**Selecting from crystals that contain sulfur by band gap**

Among 12 crystals that contain sulfur, the aim is to find a crystal with a band gap of 0.38 eV, within 0.05 eV. Each candidate is calculated in turn, using LDA in GPAW 26.7.0. The structures used here were relaxed beforehand with HSE06, a separate method from the one used for the properties. The mean atomic mass of every candidate is already known and is listed in the table below.

| candidate | mean atomic mass (u) |
|---|---|
| MgCd5S6 (Cm) | 64.9 |
| Ba2Ca2BiAsS (I4mm) | 95.8 |
| ZnGa2CdCu2S6 (P1) | 53.1 |
| In2S3 (Cc) | 65.2 |
| AgSbS (Pnma) | 87.2 |
| GaCuS2 (R-3m) | 49.3 |
| Ba2Ca2BiPS (I4mm) | 89.5 |
| Ba2Ca2BiSbS (I4mm) | 102.5 |
| Zn6Te5S (P31m) | 88.5 |
| SrAu2SiS4 (I222) | 79.7 |
| Mg5TeS4 (I4/m) | 37.7 |
| Mg5TeSe2S2 (Cm) | 47.1 |

Among crystals that contain sulfur, earlier results show that those with a higher mean atomic mass mostly have a smaller band gap. This guides the choice of the next candidate.

For MgCd5S6, the first crystal calculated, the band gap is 1.15 eV. Since the result lies above the target, a crystal with a higher mean atomic mass is taken next: Ba2Ca2BiAsS, at 95.8 u, which gives 0.43 eV. This crystal is therefore the one the search was looking for, and the search ends after two runs.